**Setting the band gap of BN (P6_3/mmc) by varying the pressure**

Which pressure gives BN (P6_3/mmc) a band gap of 4.56 eV, allowing 0.01 eV? The answer comes from calculations with MS-B86bl, run in VASP. The structures used here come from an earlier relaxation with r2SCAN+rVV10. Runs can only be done at 0, 2, 4 and 8 GPa. Nothing in between is available.

We start at 0 GPa and obtain 4.61 eV.

With the first run at an extreme setting giving too high a value, there was only one way to go, and 4 GPa was run next, giving 4.50 eV.

Joining the last two results by a straight line gives about 1.8 GPa for the target. At 2 GPa, the nearest setting, the result is 4.54 eV.

Neither 0 GPa nor 2 GPa, adjacent among the available settings, gives a result within the tolerance, although their results enclose 4.56 eV. The closer of the two is 2 GPa with 4.54 eV. A linear estimate places the crossing at about 1.4 GPa.